The following question is considered: at which pressure is a change in volume per atom of -4.2 % obtained for Na2GaCoO4 (P-3m1), within 0.4 %? It is answered by calculations with MACE-MPA-0 in MACE 0.3.16. The settings open to calculation are restricted to 5, 10, 15 and 20 GPa.

A value of -8.2 % results from the first run, at 10 GPa. The result lies below the target, and one run does not indicate the direction of change. A second run is therefore made at 5 GPa, giving -4.5 %. The deviation from the target of -4.2 % is within the tolerance, so the search stops here, after two runs in all.